## Choosing the strain along [0001] under uniaxial stress that gives ZrVCN (R3m) a target volume per atom

The task in this exercise is to find the strain along [0001] under uniaxial stress that brings the volume per atom of ZrVCN (R3m) to 10.662 Å³, to within 0.005 Å³, using r2SCAN as implemented in VASP. Calculations are available only at the following settings: -1, -0.5, 0, +0.5 and +1 %.

A first calculation at 0 % returns 10.651 Å³. Physics tells us that stretching a crystal usually gives it more volume. With the current value too low, the search moves to +1 %, which gives 10.705 Å³.

Since the target falls between the values at 0 % and +1 %, the next run is at +0.5 %, between the two. The result is 10.678 Å³. Since 0 % and +0.5 % are neighbours and their results straddle 10.662 Å³ without either falling within the tolerance, no available setting fits. The best we can do is 0 %, at 10.651 Å³. Drawing a straight line between the two results, the target is reached at about +0.20 %.